The task is to determine the biaxial strain in the (0001) plane that brings the minimum direct gap of AlN (wurtzite) to 3.76 eV, allowing a deviation of 0.02 eV. Each run is a PBE calculation in VASP. Consider only -0.75, 0, +0.75 and +1.5 %, since runs at any other setting are not possible here.

The first run, at 0 %, gives 4.06 eV. The first value lies above the target. A second run at +1.5 % is needed to find the direction, and it yields 3.76 eV. With 3.76 eV at +1.5 %, the search is complete after two runs.